The task: find the share of Si replaced by Al at which HfTiSi2 (P2_1/m) has a density of states near the Fermi level of 0.451 states/eV per atom, give or take 0.004 states/eV per atom. Calculations with PBE, run in GPAW 26.7.0, will answer it. Before you choose, check which settings are available. The calculations exist only for 0, 6.25, 12.5 and 25 %.

Our first try is at 12.5 %, and it gives 0.408 states/eV per atom. This value is below the target, and one point alone does not show the direction to move. A second run at 0 % gives 0.370 states/eV per atom.

From the last two runs, a linear estimate puts the target at roughly 26.6 %. We take 25 %, the nearest available setting, and obtain 0.451 states/eV per atom. We are now within the tolerance, which ends the search after three runs.

The table below lists every run described above, in the order in which it was made.

| share replaced (%) | DOS within 0.4 eV of the Fermi level (states/eV per atom) |
|---|---|
| 12.5 | 0.408 |
| 0 | 0.370 |
| 25 | 0.451 |